For Al2CoRu (P4/mmm), the strain along [001] under uniaxial stress giving a volume per atom of 12.22 Å³, with a tolerance of 0.01 Å³, was searched for. The calculations were carried out at the PBEsol level using the unnamed code. Runs are available at -3, -1.5, 0, +1.5 and +3 % only.

The first run, at 0 %, gave 12.29 Å³.

A value that is too high has been obtained up to this point. Since stretching a crystal usually gives it more volume, the setting −1.5 % is selected next, and the result is 12.22 Å³.

The value of 12.22 Å³ at −1.5 % satisfies the target. The search was ended after two runs.